### Setting the lattice parameter a of AlB3N4 (Imm2) by adjusting the pressure

The aim of this search is to find the pressure at which the lattice parameter a of AlB3N4 (Imm2) reaches 2.6339 Å, within 0.0010 Å. The question is answered with PBE+D3(BJ) calculations in VASP. The calculations are possible at the settings 0, 2, 4 and 6 GPa and at no others.

The search begins at 0 GPa, where the result is 2.6384 Å. So far the value is too high. Since pressure usually shortens the lattice parameters, the next setting should lie on the side that corrects this, and 4 GPa was chosen. It gave 2.6246 Å. A linear estimate from the last two points puts the target at roughly 1.3 GPa. The next run is therefore made at 2 GPa, the nearest available setting, and gives 2.6311 Å. No available setting meets the target. The neighbouring settings 0 GPa and 2 GPa give results on either side of 2.6339 Å, but both lie outside the tolerance. Of the two, 2 GPa comes closer, with 2.6311 Å, and a linear interpolation between them places the target at about 1.2 GPa.